Crystals of two elements: search for a given minimum direct gap

Among 9 crystals of two elements, we looked for a minimum direct gap of 4.5 eV to within 0.2 eV, calculating one candidate at a time with PBEsol+SOC in VASP.

The volume per atom of each candidate was already known from earlier calculations and is listed below.

```
candidate,volume per atom (Å³)
KF (rock salt),18.7
SiC (P-6m2),10.9
SiGe (P-6m2),21.5
PbSe (rock salt),28.2
NaCl (rock salt),22.0
HfO2 (P4_2/nmc),10.8
SiGe (zinc blende),21.5
ThO2 (fluorite),14.3
InP (zinc blende),25.4
```

Earlier results for crystals of two elements showed that those with a larger volume per atom mostly have a smaller minimum direct gap. This guided the choice of candidates.

1. For SiGe (P-6m2), the first candidate, the result was 0.4 eV.
2. The value was below the target. We moved to a smaller volume per atom and took SiC (10.9 Å³), which gave 2.7 eV.
3. The result fell short of the target, so we went to HfO2, whose volume per atom of 10.8 Å³ is smaller. It gave 4.6 eV.

The result was within the tolerance, and the search ended with this crystal.